### Screening of crystals that contain silicon by longitudinal speed of sound

A crystal with a longitudinal speed of sound of 4.5 km/s, to within 0.1 km/s, is to be found among 10 crystals that contain silicon. Each candidate is calculated in turn with PET-OMat-S in UPET. The mean atomic mass of each candidate is already known and is listed below.

| candidate | mean atomic mass (u) |
|---|---|
| Si5GePb2 (Cmm2) | 78.4 |
| NiPdPtSi (Pmc2_1) | 97.1 |
| ZrHfNbNiSi4 (Pm) | 66.7 |
| TiCo6Si3Ge3 (P3m1) | 54.1 |
| Si4GeSn3 (P-43m) | 67.6 |
| Ni2PdIrSi4 (Pm) | 66.0 |
| Ni3PdSi4 (P2_1/m) | 49.4 |
| MgCdSi2P4 (I-4) | 39.6 |
| CoRu3Si3Ge (Pm) | 64.9 |
| Fe3RuSi4 (R3) | 47.6 |

The choice was guided by earlier results for crystals that contain silicon, in which the longitudinal speed of sound is mostly lower where the mean atomic mass is higher. TiCo6Si3Ge3 is calculated first. A longitudinal speed of sound of 6.8 km/s is obtained. A crystal with a higher mean atomic mass is required, as the last value is too high. NiPdPtSi, whose mean atomic mass is 97.1 u, yields 4.5 km/s. The target of 4.5 km/s is matched within the tolerance by this crystal, and the search was closed after two runs.